Longitudinal speed of sound across crystals that contain strontium and the search for a target value

The question here is which of 11 crystals that contain strontium has a longitudinal speed of sound of 4.28 km/s, within 0.10 km/s. The longitudinal speed of sound is calculated with PBEsol in the unnamed plane-wave code, one candidate at a time.

Here are the candidates with their mean atomic masses, which are known in advance:

```
candidate      structure  mean atomic mass (u)
SrAl3Ge3Pb2H3         R3                 66.99
SrCaAu4O8            I-4                 74.54
SrSeO3            P2_1/m                 42.92
Sr2Cu2SeSF2         P4mm                 56.42
Ba3Sr              Fm-3m                124.90
Sr2NiCuP2          P-6m2                 59.90
Sr3TeO6              R-3                 48.65
Sr4Te3S            Pm-3m                 95.67
BaSrTi2O6          Fm-3m                 41.67
Sr2SiO4           I4/mmm                 38.19
Sr2MgSb2          Cmc2_1                 88.61
```

The choice was guided by earlier results for crystals that contain strontium, where those with a higher mean atomic mass mostly had a lower longitudinal speed of sound.

1. The first calculation, for Sr2Cu2SeSF2, gave 4.61 km/s.
2. The value is too high, so the next choice was Sr2NiCuP2, whose mean atomic mass is higher at 59.90 u. It came out at 5.35 km/s.
3. Against the rule of thumb, Sr2NiCuP2 took the result further from the target. So the mean atomic mass is only part of the picture, and the search continues. Since the result is above the target, I moved to a higher mean atomic mass and took Sr2MgSb2 (88.61 u), which gave 3.65 km/s.
4. A linear estimate from the last two results points to a mean atomic mass of about 77.97 u. I took SrCaAu4O8, the nearest of those left with 74.54 u, and got 4.29 km/s.

Since that is close enough to 4.28 km/s, this crystal is the one the search was meant to find, and the search ends after four runs.